The question is what pressure brings the lattice parameter b of Lu2Si2O7 (C2/m) to 8.64 Å, give or take 0.02 Å. It is settled by PBE0-1/3 calculations in the unnamed code. The available settings are 0, 4, 8, 12 and 16 GPa, and no others.

The search begins at 0 GPa, which gives 8.85 Å. The value so far is too high. Since pressure usually shortens the lattice parameters, the next setting is 8 GPa, on the side this points to. It gives 8.64 Å. That is within the tolerance, so the search ends here.